## Searching crystals that contain aluminium for a given band gap

Let's find a crystal among 13 crystals that contain aluminium whose band gap is 5.49 eV, within 0.10 eV. We run VASP 6.6.1 with vdW-DF-cx on one candidate at a time. The geometry of each crystal comes from an earlier relaxation with PBE.

Here is the mean atomic mass of each candidate, known before the search starts.

<table>
<tr><th>candidate</th><th>mean atomic mass (u)</th></tr>
<tr><td>AlGa4As5 (Cm)</td><td>68.05</td></tr>
<tr><td>HfVAlC (P3m1)</td><td>67.11</td></tr>
<tr><td>AlPO4 (P2_1)</td><td>20.33</td></tr>
<tr><td>Ti4AlN3 (P6_3/mmc)</td><td>32.56</td></tr>
<tr><td>AlGa2As3 (Imm2)</td><td>65.20</td></tr>
<tr><td>Sc3AlN4 (C2/m)</td><td>27.23</td></tr>
<tr><td>Hf4AlN3 (P6_3/mmc)</td><td>97.87</td></tr>
<tr><td>HfVAlC (P-3m1)</td><td>67.11</td></tr>
<tr><td>Al2GaPN2 (P2_1)</td><td>30.45</td></tr>
<tr><td>ZnAl (Pmma)</td><td>46.18</td></tr>
<tr><td>Sc2AlGaN4 (Cm)</td><td>30.33</td></tr>
<tr><td>Al4CuRu (I422)</td><td>45.42</td></tr>
<tr><td>Y2ScAlN4 (R-3m)</td><td>38.22</td></tr>
</table>

We can use a trend from earlier results: among crystals that contain aluminium, when the mean atomic mass goes up, the band gap mostly goes down. So when the band gap should be smaller, we pick a candidate whose mean atomic mass is higher.

We start with ZnAl, and its band gap comes out as 0.00 eV.

This is below the target. The next crystal is AlPO4, whose mean atomic mass of 20.33 u is lower. It gives 5.42 eV.

So this crystal is the one we wanted, and we are done.